Using SevenNet-l3i5 in SevenNet, we calculate the formation energy of 9 crystals of space group P3m1 that contain lead one at a time until one lies within 0.020 eV/atom of 0.140 eV/atom.

The following table gives the mean nearest-neighbour distance of the candidates, taken from earlier calculations.

```
candidate  mean nearest-neighbour distance (Å)
Zn5PbTe6                                 2.714
ZnPbPN                                   2.202
Pb3TeSeS                                 3.097
HgPbSe2                                  2.789
SiGe3Pb2                                 2.612
ZnPbTe2                                  2.798
Si11Pb                                   2.406
CdPbTe2                                  2.945
Ge3Sn4Pb                                 2.706
```

Earlier results for crystals of space group P3m1 that contain lead show that those with a larger mean nearest-neighbour distance mostly have a lower formation energy. This guides the choice of the next candidate.

1. First we calculate Zn5PbTe6: the formation energy is −0.436 eV/atom.
2. Since the value is below the target, the next choice is ZnPbPN, whose mean nearest-neighbour distance is smaller at 2.202 Å. The result is 0.332 eV/atom.
3. A straight line through the last two results puts the target at a mean nearest-neighbour distance of about 2.330 Å. Of those left, Si11Pb comes nearest (2.406 Å), and it gives 0.137 eV/atom.

With this result the target of 0.140 eV/atom is met, and the search among the crystals is complete.